Here we ask which of 9 films with (11-20) faces comes within 0.040 J/m² of a surface energy of 0.322 J/m². Calculations with MACE-MPA-0 in MACE are run for one candidate after another.

The table below gives the mean nearest-neighbour distance for each candidate, taken from earlier calculations.

| candidate | crystal structure | film | mean nearest-neighbour distance (Å) |
|---|---|---|---|
| TiMoN2(11-20) | P-6m2 | 5.2 Å | 2.02 |
| Ag2F(11-20) | CdI2 type | 4.6 Å | 2.44 |
| Al3NiPt(11-20) | P3m1 | 4.2 Å | 2.47 |
| Al2O3(11-20) | R-3 | 7.2 Å | 1.82 |
| AlInSbP(11-20) | R3m | 4.2 Å | 2.46 |
| AlBSb2(11-20) | R3m | 8.1 Å | 2.35 |
| NaSn2As2(11-20) | R-3m | 4.1 Å | 2.69 |
| Al2BiAs(11-20) | P3m1 | 10.7 Å | 2.54 |
| Si2GeC(11-20) | R3m | 5.2 Å | 2.01 |

We can use what earlier results tell us about films with (11-20) faces. In these, the ones with a larger mean nearest-neighbour distance mostly have a lower surface energy, and this steers the search.

Starting with Al2O3(11-20), we find a surface energy of 1.587 J/m². Too high. The next candidate should have a larger mean nearest-neighbour distance, so we pick Al2BiAs(11-20), with 2.54 Å, and get 0.290 J/m². This is the crystal we were looking for.